# Setting the band gap of Ba2ScNbO6 (Pmm2) by biaxial strain in the (010) plane

The aim is to find the biaxial strain in the (010) plane at which Ba2ScNbO6 (Pmm2) has a band gap of 1.83 eV to within 0.02 eV, using r2SCAN in VASP. Calculations can only be run at the following settings: -1.2, 0, +1.2 and +2.4 %.

A first calculation at -1.2 % yields 1.42 eV. The opening run used the end setting and fell short. Only one side of the range is left to try, so the next run uses 0 %, giving 1.58 eV. Linearly, the target should lie near +1.9 %. The closest setting available is +2.4 %, and it gives 1.83 eV. So +2.4 % is the answer, with 1.83 eV, found in three runs.